# Search over strain along [100] under uniaxial stress for a set uniaxial stress in WMoN2 (Pmm2)

For WMoN2 (Pmm2), at which strain along [100] under uniaxial stress does the uniaxial stress come to -8.879 GPa within 0.800 GPa? This is settled by r2SCAN calculations in VASP 6.6.1. Runs can only be done at -1.5, -0.75, +0.75 and +1.5 %. Nothing in between is available.

At +1.5 % the calculation returns 7.725 GPa. -0.75 % was chosen next because more stretching needs more tensile stress and the last value was too high. It comes out at -4.226 GPa. A straight line through the last two runs reaches the target at about -1.63 %. The nearest setting available is -1.5 %, which gives -8.763 GPa. This meets the target of -8.879 GPa to within the tolerance, and the search ends.